Sought: a crystal among 10 point defects in crystals that contain germanium with a defect formation energy of 0.571 eV, to within 0.080 eV. Calculations use r2SCAN in GPAW, one candidate after another. The following values of maximum shift of a host atom for the candidates come from earlier calculations.

| candidate | crystal structure | defect | max. shift of a host atom (Å) |
|---|---|---|---|
| Si4GeC3 | Amm2 | Ge-on-Si antisite (next to 2 C), cell of 32 atoms | 0.1 |
| Li2CdGe | Heusler | Ge vacancy, cell of 31 atoms | 0.1 |
| SiGeSn | P3m1 | Sn vacancy (next to 4 Ge), cell of 23 atoms | 0.5 |
| Ru4SiGe3 | R3 | Ge-on-Si antisite, cell of 32 atoms | 0.1 |
| Si2Ge3C | P3m1 | C-on-Si antisite (site 1 of 2), cell of 24 atoms | 0.3 |
| MgGeCS | Pmm2 | S vacancy, cell of 31 atoms | 0.2 |
| Ge3C | P-6m2 | C vacancy, cell of 31 atoms | 0.3 |
| Ge4Te3S | Pm | Te-on-Ge antisite (site 4 of 4), cell of 32 atoms | 0.6 |
| WMo3Si4Ge4 | P4mm | W-on-Mo antisite (next to 5 Ge and 5 Si), cell of 24 atoms | 0.0 |
| Si4GeC | P3m1 | Si vacancy (site 3 of 4), cell of 23 atoms | 0.5 |

Among point defects in crystals that contain germanium, a larger maximum shift of a host atom mostly goes with a higher defect formation energy, according to earlier results. The choice of candidate follows this. The Sn vacancy in SiGeSn comes first. Its defect formation energy is 2.713 eV. The result is too high. Next is the W-on-Mo antisite in WMo3Si4Ge4, whose maximum shift of a host atom is smaller at 0.0 Å, and it gives 0.582 eV. It is therefore the crystal that was sought, and no further candidates need checking.